We sought, among 12 crystals that contain niobium, a crystal with a maximum zone-centre phonon frequency without LO shift of 774 cm⁻¹, within 30 cm⁻¹. The maximum zone-centre phonon frequency without LO shift was calculated for one candidate at a time with r2SCAN+rVV10 in the unnamed plane-wave code.

The table below lists the candidates together with their mean atomic mass, which is known in advance.

| candidate | mean atomic mass (u) |
|---|---|
| NbSnS4 (P-3m1) | 56.64 |
| TiNbS4 (P-6m2) | 44.84 |
| Li2NbBiO6 (R-3) | 41.18 |
| NbMoTe4 (P-6m2) | 116.54 |
| Sr4TaNbAl2O12 (I4/mmm) | 43.51 |
| Hf3NbS8 (P-3m1) | 73.74 |
| NbTe2 (R3m) | 116.04 |
| NbSe2 (CdI2 type) | 83.62 |
| Ca4TaNbAl2O12 (I4/mmm) | 34.01 |
| NbReS4 (P-6m2) | 67.89 |
| Ba2NbAlO6 (Fm-3m) | 49.05 |
| NbW3Se8 (P-6m2) | 106.35 |

For crystals that contain niobium, earlier calculations indicate that the maximum zone-centre phonon frequency without LO shift is mostly lower where the mean atomic mass is higher. This relation informed the order in which candidates were examined. The calculation for NbTe2, the first candidate, gives 237 cm⁻¹. As the result falls short of the target, we turned to NbSnS4, whose mean atomic mass is lower (56.64 u). The calculated value is 383 cm⁻¹. The value lies below the target. The next candidate, Ca4TaNbAl2O12, has a lower mean atomic mass of 34.01 u and yields 1043 cm⁻¹. A straight line through the last two results puts the target at a mean atomic mass of about 43.23 u. Of the remaining candidates, Sr4TaNbAl2O12 comes closest (43.51 u), and it gives 979 cm⁻¹. Since the result is too high, a candidate with a higher mean atomic mass was selected, namely Ba2NbAlO6 (49.05 u), which gives 770 cm⁻¹. This crystal is therefore the one sought, and the search ends here.